Finding the pressure for a target density in ZrHfO4 (P-4m2)

We look for the pressure at which ZrHfO4 (P-4m2) has a density of 8.69 g/cm³. A deviation of up to 0.02 g/cm³ is accepted. The calculations use PBEsol in Quantum ESPRESSO. Runs can be carried out at 0, 3, 6, 9 and 12 GPa and at no other settings.

The first run is at 0 GPa. It gives 8.44 g/cm³. At this point the value is too low. The relevant fact is that pressure raises the density. This points to 6 GPa as the next setting. The run gives 8.69 g/cm³. That meets the target of 8.69 g/cm³. No further runs are needed.